The target is a density of states near the Fermi level of 0.529 states/eV per atom, within 0.020 states/eV per atom, and the candidates are 9 crystals that contain bismuth. Calculations with PBE in CP2K are run for one candidate after another.

The table below lists the mean nearest-neighbour distance of each candidate, taken from earlier calculations.

\begin{tabular}{lrr}
\hline
candidate & structure & mean nearest-neighbour distance (Å) \\
\hline
TaPb2BiO6 & P4/mmm & 2.245 \\
GaTlBi2 & P4/mmm & 3.439 \\
GaAuBi2 & P4/mmm & 3.213 \\
LuPtBi & half-Heusler & 2.902 \\
SnBi & R-3m & 3.511 \\
BaPd2Bi2 & P4/mmm & 3.033 \\
LaAgBiSb & P4/nmm & 3.111 \\
SnBi2Se2S & Imm2 & 3.007 \\
LaPdBiSb & P4/nmm & 3.036 \\
\hline
\end{tabular}

Previous results for crystals that contain bismuth point to a common trend, in which candidates with a larger mean nearest-neighbour distance mostly have a higher density of states near the Fermi level. This trend is used to pick the next candidate.

The first calculation is for LaPdBiSb. Its density of states near the Fermi level comes out as 0.621 states/eV per atom. To bring the value down, the next candidate should have a smaller mean nearest-neighbour distance. The choice is LuPtBi, at 2.902 Å, which gives 0.081 states/eV per atom. The last two results, joined by a straight line, meet the target at a mean nearest-neighbour distance of about 3.013 Å. Of the remaining crystals, SnBi2Se2S (3.007 Å) is closest. It gives 0.472 states/eV per atom. From the last two points, a straight line predicts a mean nearest-neighbour distance of roughly 3.022 Å. The nearest remaining crystal is BaPd2Bi2, with 3.033 Å. It yields 0.580 states/eV per atom. The search over four runs did not find the crystal it was looking for. Based on the guiding rule and the values obtained, its mean nearest-neighbour distance should lie between 3.007 Å and 3.033 Å. No untried candidate falls in this window. The value closest to the aim was 0.580 states/eV per atom, for BaPd2Bi2.